### Finding the pressure that gives H3CF (P2_1/c) a desired maximum zone-centre phonon frequency without LO shift

Here the question is at which pressure the maximum zone-centre phonon frequency without LO shift of H3CF (P2_1/c) comes to 3184 cm⁻¹ (within 2 cm⁻¹). Calculations with r2SCAN+D3(BJ) in the unnamed plane-wave code provide the answer. Runs are available at 0, 0.5, 1 and 1.5 GPa and at no other settings.

Beginning at 0 GPa, we find 3164 cm⁻¹.

Because the first run was already at a limit of the range and came out too low, the remaining choices all fall on one side. 1 GPa was next in line and produced 3185 cm⁻¹.

This is within the tolerance of the target value, so the search ends here after two runs.

For exactly 3184 cm⁻¹, interpolating between the runs gives a setting of about 0.952 GPa.